A crystal with a mean nearest-neighbour distance of 1.394 Å within 0.050 Å is sought among 12 crystals of the ReO3 type. The calculations, performed one candidate at a time, employ PBEsol in VASP. The following table gives the known mean atomic mass for all candidates.

| candidate | mean atomic mass (u) |
|---|---|
| GaF3 | 31.68 |
| BH3 | 3.46 |
| Cu3N | 51.16 |
| AlF3 | 20.99 |
| ReO3 | 58.55 |
| BiF3 | 66.49 |
| YBr3 | 82.15 |
| MoS3 | 48.03 |
| BiH3 | 53.00 |
| CoH3 | 15.49 |
| InF3 | 42.95 |
| BiCl3 | 78.83 |

Within crystals of the ReO3 type, a higher mean atomic mass has mostly been found together with a larger mean nearest-neighbour distance in previous results, and this observation informs which candidate is examined next.

The first candidate is BiCl3, with a calculated mean nearest-neighbour distance of 2.681 Å. The result being too high, the search proceeds to BH3, whose mean atomic mass of 3.46 u is lower. It returns 1.399 Å. Its result meets the target of 1.394 Å, so this is the crystal that was looked for.